## Thickness of a film with (100) faces as a means of setting the surface energy of GaAlN2 (Pca2_1)

The question addressed here is what thickness of a film with (100) faces gives GaAlN2 (Pca2_1) a surface energy of 1.975 J/m², within 0.001 J/m². It is answered by a sequence of PET-OMAD-S calculations in UPET. Calculations are available only at the following settings: 5.5, 8.2, 11 and 13.7 Å.

At 8.2 Å, the initial calculation yields 1.955 J/m².
Being too low, this value calls for a second run, since the direction cannot be inferred from one point. At 13.7 Å the result is 1.978 J/m².
Between 8.2 Å and 13.7 Å the value passes through the target, so a run at 11 Å is made in that interval. It returns 1.975 J/m².
This lies within the tolerance around the target of 1.975 J/m², and the search ends after three runs.